Finding the biaxial strain in its plane that gives Nb5S8 (single layer) a target mean nearest-neighbour distance

The question addressed here is what biaxial strain in its plane gives Nb5S8 (single layer) a mean nearest-neighbour distance of 2.487 Å, to within 0.001 Å. Each step is a calculation with PBE, carried out in SIESTA. The available settings are limited to 0, +0.8, +1.6 and +3.2 %.

Run 1 is at 0 % and gives 2.481 Å.

The current value is too low, and stretching a crystal usually moves its atoms apart. The search therefore continued with +0.8 %, which produced 2.487 Å.

The result falls within the tolerance, which completes the search.